The mean nearest-neighbour distance of TiPbSO2 (Amm2) is to reach 2.1485 Å within 0.0010 Å. The pressure needed is found by calculations with revTPSS in VASP. Runs are possible only at 0, 4, 8 and 12 GPa.

At 0 GPa the value is 2.1553 Å. 8 GPa comes next, because the value is too high and pressure usually brings the atoms closer together. It yields 2.1422 Å.

A straight line through the last two results points to about 4.2 GPa. The nearest setting, 4 GPa, gives 2.1490 Å. The search is complete after three runs, as this result lies within tolerance.